## Finding the strain along [0001] under uniaxial stress at which AlGa2As2P (P3m1) reaches a target density

For AlGa2As2P (P3m1), the aim is to find the strain along [0001] under uniaxial stress at which the density comes to 4.285 g/cm³, within 0.006 g/cm³, using PW91 calculations in VASP. Only the settings -2.4, -1.2, 0, +1.2 and +2.4 % were available for the runs.

With 0 % as the first setting, the result is 4.234 g/cm³.
It is known that stretching a crystal usually lowers its density. With the present value too low, the next run therefore uses -1.2 %, which yields 4.266 g/cm³.
The last two runs, joined by a straight line, place the target at about -1.9 %. At -2.4 %, the nearest setting to that, the result is 4.298 g/cm³.
Between the neighbouring settings -2.4 % and -1.2 %, the results bracket the target of 4.285 g/cm³ without either falling inside the tolerance. The search therefore finds no suitable setting. Closest is -2.4 %, which gives 4.298 g/cm³, and a straight line between the two results meets the target at about -1.9 %.